### A screen of films that contain tellurium for a chosen ionisation energy

Among 9 films that contain tellurium, we look for an ionisation energy of 5.37 eV, allowing a tolerance of 0.02 eV. The ionisation energy is computed with PBEsol in VASP, one candidate at a time. For each candidate, the mean nearest-neighbour distance from earlier calculations is given in the table below.

```
candidate           crystal structure    film  mean nearest-neighbour distance (Å)
ZnAlSbTe(11-20)                   R3m   6.5 Å                               2.6174
Zn2Te3O8(001)                    C2/c  11.5 Å                               1.9137
AlCuTe2(110)                    I-42d   6.4 Å                               2.5488
Sc2GeTe4(100)                   I-4m2   8.7 Å                               2.7901
Hg2TeSe(11-20)                    R3m   6.7 Å                               2.6593
MgCd2Te3(010)                    Imm2  20.6 Å                               2.7812
Zn3Te2S(11-20)                   P3m1   4.1 Å                               2.4046
Zn4CdTe2Se3(11-20)                R3m   8.3 Å                               2.4798
AgInTe2(110)                    I-42d   9.1 Å                               2.7228
```

Among films that contain tellurium, a larger mean nearest-neighbour distance has mostly gone together with a lower ionisation energy in earlier results, and the choice of candidates is guided by this.

A first calculation for Zn3Te2S(11-20) yields 5.60 eV. With the result above the target, we continue with AlCuTe2(110), whose mean nearest-neighbour distance is larger at 2.5488 Å. It gives 5.12 eV. The last two results define a straight line that reaches the target at a mean nearest-neighbour distance of about 2.4737 Å. The nearest candidate still available is Zn4CdTe2Se3(11-20), with 2.4798 Å, and its result is 5.46 eV. The search ends here without a match for the target of 5.37 eV. The results obtained so far, read alongside the guiding rule, indicate that the wanted crystal should have a mean nearest-neighbour distance between 2.4798 Å and 2.5488 Å. No candidate that remains untried has a mean nearest-neighbour distance in this interval. Of the crystals computed, Zn4CdTe2Se3(11-20) came closest, with a value of 5.46 eV.